We look for the strain along [001] under uniaxial stress at which SiO2 (P4_2/mnm) has a volume per atom of 8.11 Å³, within 0.01 Å³, using PBE calculations in VASP. Calculations are available only at the following settings: -1, 0, +1 and +2 %.

A first calculation at -1 % yields 8.02 Å³. The value so far is too low. Since stretching a crystal usually gives it more volume, the next run moves to 0 %, which gives 8.05 Å³.

Drawing a straight line through the last two results puts the target near +2.0 %. At the nearest setting, +2 %, the result is 8.11 Å³. This lies within the tolerance of the target, so the search ends after three runs.